Which of 9 crystals that contain gallium has a band gap of 3.101 eV, within 0.200 eV? The band gap is determined for one candidate at a time with GPAW 26.7.0 using PBE0@PBE. The crystal structures used here had previously been relaxed with PBE. Each candidate's mean atomic mass, known from the outset, is collected in the table that follows.

| candidate | structure | mean atomic mass (u) |
|---|---|---|
| Al2Ga2AsP2N | Cm | 43.0 |
| Ga2Tl2Te3Se | Cmcm | 126.2 |
| GaP | zinc blende | 50.3 |
| BaGaAgF6 | P312 | 47.7 |
| LaYAlGaO6 | R3 | 42.1 |
| Al3GaO6 | R3 | 24.7 |
| Cs3GaP2 | C2/c | 88.4 |
| Al5GaP6 | P31m | 32.5 |
| GaHgS2Cl | P2/m | 74.0 |

Among crystals that contain gallium, earlier results indicate that a higher mean atomic mass mostly goes together with a smaller band gap, which served as a guide in selecting the next candidate.

The first candidate is LaYAlGaO6, whose band gap comes out as 6.968 eV. Too high a result leads next to Cs3GaP2, whose mean atomic mass of 88.4 u is higher, and the calculation gives 2.426 eV. Drawing a straight line through the two most recent results places the target at a mean atomic mass of roughly 81.5 u, which leads to GaHgS2Cl (74.0 u) and a result of 2.225 eV. The result for GaHgS2Cl has moved away from the target, contrary to the rule of thumb, so the mean atomic mass is evidently not all that matters. Because the last value is too low, GaP is chosen next for its lower mean atomic mass of 50.3 u, yielding 2.959 eV. As this result meets the target within the tolerance, this crystal is the one being looked for, and the search was complete after four runs.